# Searching crystals that contain titanium for a chosen density of states at the Fermi level

This search goes through 11 crystals that contain titanium to find one with a density of states at the Fermi level of 0.966 states/eV per atom, within 0.050 states/eV per atom. Candidates are calculated one by one with PBEsol, using the unnamed plane-wave code. From earlier calculations, the mean nearest-neighbour distance of every candidate is already known:

| candidate | mean nearest-neighbour distance (Å) |
|---|---|
| Pr2TiCoO6 (Fm-3m) | 2.045 |
| TiCr3O6 (R3) | 1.948 |
| Ti2FeSe2S2 (C2/m) | 2.346 |
| HfTiGe2 (P-6m2) | 2.739 |
| Gd2TiCoO6 (Fm-3m) | 2.037 |
| La2TiGaO6 (P4/mmm) | 2.096 |
| Lu2TiCoO6 (Fm-3m) | 2.021 |
| La2TiInO6 (P4/mmm) | 2.132 |
| TiNb3N4 (Imm2) | 2.181 |
| ZrTi2Co2 (I4/mmm) | 2.459 |
| Ca2TiMnO6 (P4/mmm) | 2.021 |

For crystals that contain titanium, earlier results give a useful rule: when the mean nearest-neighbour distance is larger, the density of states at the Fermi level is mostly higher too. The choice below follows this rule.

We start with La2TiInO6, which gives 0.509 states/eV per atom. Too low. Following the rule of thumb, we pick Ti2FeSe2S2, with a larger mean nearest-neighbour distance of 2.346 Å. The result is 0.514 states/eV per atom. To raise the result, we choose a larger mean nearest-neighbour distance. The candidate ZrTi2Co2 (2.459 Å) gives 1.379 states/eV per atom. No crystal was found. To see why the search stops, compare two facts. First, the results so far and the search rule require a mean nearest-neighbour distance between 2.346 Å and 2.459 Å. Second, none of the candidates not yet tried lies in that range. The result nearest to the range was 1.379 states/eV per atom, for ZrTi2Co2.